**Finding the right biaxial strain in the (110) plane for a chosen density in Zr2SiGeO8 (I-4)**

We look for the biaxial strain in the (110) plane that gives Zr2SiGeO8 (I-4) a density of 5.341 g/cm³, within 0.020 g/cm³. Each run is a rigid-ion Morse calculation in LAMMPS. Runs were possible at a fixed set of settings only. These were -1.5, 0, +1.5 and +3 %.

The search begins at 0 %, with a result of 5.552 g/cm³. The current value is too high. Here the physics helps, since stretching a crystal usually lowers its density. The next setting is therefore +3 %. It gives 5.338 g/cm³. This is close enough to the target of 5.341 g/cm³. The search stops after two runs.